Calculations with PBEsol, run in the unnamed plane-wave code, were set up to find the strain along [1-100] under uniaxial stress at which the uniaxial stress of HfWSiC (R3m) reached −3.682 GPa, give or take 0.400 GPa. Only a fixed set of settings was available for the simulations: -2, -1, +1 and +2 %.

Starting at −1 %, the calculation returned −1.874 GPa. With the current value too high, the search drew on a basic fact: more stretching needs more tensile stress. Following it, the next run was made at −2 % and gave −3.747 GPa.

That was close enough to −3.682 GPa, and the search ended after two runs. The runs, interpolated, placed exactly −3.682 GPa near −1.97 %.